Our task is to find the pressure at which MgZnAsF (P3m1) has a volume per atom of 18.83 Å³, within 0.10 Å³. Calculations with PBEsol, run in the unnamed code, will answer it. We can carry out runs at 0, 2, 4 and 6 GPa and at no other settings.

The first run, at 0 GPa, gives 20.31 Å³.

So far the value is too high. Physics gives a clear hint here: pressure lowers the volume per atom. Following that hint, we move to 4 GPa and obtain 18.80 Å³.

That is close enough to the target of 18.83 Å³, so we stop.

An exact value of 18.83 Å³ would lie, by interpolation, at about 3.92 GPa.